**Finding the biaxial strain in the (001) plane that sets the mean nearest-neighbour distance of Al2GaN3 (Cm)**

For Al2GaN3 (Cm), the biaxial strain in the (001) plane is adjusted until the mean nearest-neighbour distance comes to 1.9179 Å, within 0.0008 Å. The mean nearest-neighbour distance is calculated with CHGNet 0.3.0 in the chgnet package. Runs are available only at 0, +1.2, +2.4 and +3.6 %.

Starting at 0 %, the calculation gives 1.9113 Å. So far the result is too low. Because stretching a crystal usually moves its atoms apart, the search moved to +2.4 %. That run gave 1.9204 Å.

A linear estimate from the last two runs puts the target near +1.7 %. The closest setting is +1.2 %, which gives 1.9163 Å. No setting meets the target of 1.9179 Å. The two neighbouring settings +1.2 % and +2.4 % give results on either side of it. Both miss the tolerance. The best available setting is +1.2 %, which gives 1.9163 Å. Linear interpolation puts the target near +1.7 %.

All runs are listed below in the order they were made.

| strain (%) | mean nearest-neighbour distance (Å) |
|---|---|
| 0 | 1.9113 |
| 2.4 | 1.9204 |
| 1.2 | 1.9163 |